# Searching crystals that contain potassium for one with the wanted formation energy

The question was which of 12 crystals that contain potassium has a formation energy of -2.386 eV/atom, to within 0.100 eV/atom. I calculated the formation energy for one candidate at a time with r2SCAN in the unnamed code.

For each candidate, the mean nearest-neighbour distance is known from earlier work, and I've listed it below.

```
candidate          mean nearest-neighbour distance (Å)
KScHf2O6 (P4/mmm)                               2.1721
K2HfPbO4 (P-3m1)                                2.3056
KTe2Se6 (R-3m)                                  2.7049
Cs3K2AgSb2 (R-3m)                               3.3369
K2LuAgCl6 (Fm-3m)                               2.8040
K2ZnPbAs2 (P-6m2)                               2.9880
KHf2BiO6 (I-42m)                                2.1827
KSbO2 (R-3m)                                    2.4701
KNb2BiO6 (Fm-3m)                                2.1810
K4IBr2Cl (I4/mmm)                               3.4874
KTiTlF6 (P3m1)                                  2.0958
KNa2SbS4 (I-42m)                                2.6022
```

Among crystals that contain potassium, a larger mean nearest-neighbour distance usually goes with a higher formation energy, at least in earlier results. That steered which candidates I picked.

The first candidate was KNa2SbS4, with a formation energy of -1.003 eV/atom.

With the result too high, I turned to KTiTlF6, which has a smaller mean nearest-neighbour distance (2.0958 Å), and obtained -3.262 eV/atom.

A linear estimate based on the last two runs points to a mean nearest-neighbour distance of about 2.2922 Å, so I took K2HfPbO4, whose mean nearest-neighbour distance of 2.3056 Å is the nearest remaining. It gave -1.663 eV/atom.

A linear estimate from the last two points suggests a mean nearest-neighbour distance of roughly 2.2107 Å. The closest remaining candidate is KHf2BiO6 at 2.1827 Å, which gave -2.832 eV/atom.

No luck, I'm sorry to say. The search is done, and whilst the results and the guiding rule suggest a mean nearest-neighbour distance somewhere from 2.1827 Å to 2.3056 Å, there isn't an untried candidate within those bounds. Of everything tested, KHf2BiO6 came nearest, at -2.832 eV/atom.